Target: a substitution energy of 2.05 eV, with a tolerance of 0.30 eV, from a pool of 11 point defects in crystals that contain scandium. We calculate candidates one by one with PET-OMat-S+D3(BJ) in UPET 0.3.1.

Here is the change in volume per atom of each candidate, as found in earlier calculations.

| candidate | crystal structure | defect | change in volume (%) |
|---|---|---|---|
| LaY2Sc3O9 | Cm | Hf-doped, cell of 30 atoms | -1.67 |
| ScN | zinc blende | Cd-doped, cell of 32 atoms | 0.91 |
| ScInSi2O7 | C2 | Sn-doped, cell of 44 atoms | -0.38 |
| ScAlN2 | Cm | Ti-doped, cell of 24 atoms | -1.26 |
| YSc3InN5 | I4mm | Ge-doped, cell of 50 atoms | 3.06 |
| Y2Sc3GaN6 | P3m1 | Sr-doped, cell of 48 atoms | 0.86 |
| Sc2AlGaO6 | R3 | Si-doped, cell of 40 atoms | -1.72 |
| SrSc2O4 | Cmcm | Pb-doped, cell of 42 atoms | 2.50 |
| Sc2InN3 | Immm | Pb-doped, cell of 30 atoms | 2.47 |
| YSc2InN4 | Pmmm | Ga-doped, cell of 32 atoms | -1.51 |
| ScAlIn2N4 | P-42m | Si-doped, cell of 32 atoms | -1.09 |

In earlier results for point defects in crystals that contain scandium, the substitution energy was mostly higher where the change in volume per atom was larger. This tells us which candidate to try next.

The first calculation, for Si-doped ScAlIn2N4, gives a substitution energy of 0.07 eV. Since that is too low, we choose Sn-doped ScInSi2O7, with a larger change in volume per atom of -0.38 %, and obtain 0.93 eV. Drawing a line through the last two points, the target sits near a change in volume per atom of 0.54 %. Sr-doped Y2Sc3GaN6 comes closest with 0.86 % and gives 3.64 eV. So here is where the search ends. Going by the results so far and the rule we searched with, the crystal we want should have a change in volume per atom between -0.38 % and 0.86 %. None of the untried candidates falls in that window. The closest we got was Sn-doped ScInSi2O7, at 0.93 eV.